Screening films with (11-20) faces that contain arsenic for a target ionisation energy

To identify which of 12 films with (11-20) faces that contain arsenic has an ionisation energy of 5.37 eV, within 0.02 eV, candidates are calculated singly with r2SCAN in VASP.

The mean nearest-neighbour distance of each candidate is known from earlier calculations and is listed below.

```
candidate           crystal structure    film  mean nearest-neighbour distance (Å)
Al2InAs3(11-20)                  P3m1   6.2 Å                               2.4675
AlGaInAs3(11-20)                 P3m1   6.2 Å                               2.4699
ZnAlAsSe(11-20)                   R3m   6.0 Å                               2.4019
LuZnCuAs2(11-20)                 P3m1   6.0 Å                               2.4938
AlGa2As3(11-20)                  P3m1   8.0 Å                               2.4329
In5As4P(11-20)                    R3m   6.4 Å                               2.6042
Al3GaBiAs3(11-20)                 R3m   4.1 Å                               2.4327
InAs(11-20)                  wurtzite  10.7 Å                               2.6255
Ga3AlAs4(11-20)                  P3m1   8.0 Å                               2.4217
B3SbAs2(11-20)                   P3m1   7.0 Å                               2.0663
AlGa4Sb2As3(11-20)                R3m   8.3 Å                               2.5002
Al2GaAs3(11-20)                  P3m1  10.1 Å                               2.4369
```

In earlier results for films with (11-20) faces that contain arsenic, the ionisation energy is mostly lower when the mean nearest-neighbour distance is larger. This relation is used to select the next candidate.

The calculation for Al2InAs3(11-20), chosen first, gives an ionisation energy of 5.51 eV.

The result is too high. The next candidate, AlGa4Sb2As3(11-20), has a larger mean nearest-neighbour distance (2.5002 Å) and gives 5.08 eV.

This is below the target, so the next candidate has a smaller mean nearest-neighbour distance: AlGaInAs3(11-20), with a mean nearest-neighbour distance of 2.4699 Å. It gives 5.37 eV.

This lies inside the tolerance, which identifies this crystal as the one sought.